**Finding the biaxial strain in the (001) plane that gives MgF2 (rutile) the wanted minimum direct gap**

The goal is a minimum direct gap of 9.05 eV for MgF2 (rutile), with a tolerance of 0.01 eV, and the setting we vary is the biaxial strain in the (001) plane. Each run is an HSE06@PBE calculation in GPAW 26.7.0. Before these calculations, the crystal structures had already been relaxed with PBE. We can only run the calculation at a fixed set of settings, namely -1.6, -0.8, 0, +0.8 and +1.6 %.

The first run, at 0 %, gives 9.11 eV. That's over the target, and a single run doesn't show the direction. So we try +1.6 %, and that gives 9.00 eV.

Using a straight line through the two latest runs, we'd expect the target at about +0.87 %. We run the nearest setting, +0.8 %, and get 9.05 eV. This is close enough to the target of 9.05 eV, and we can stop.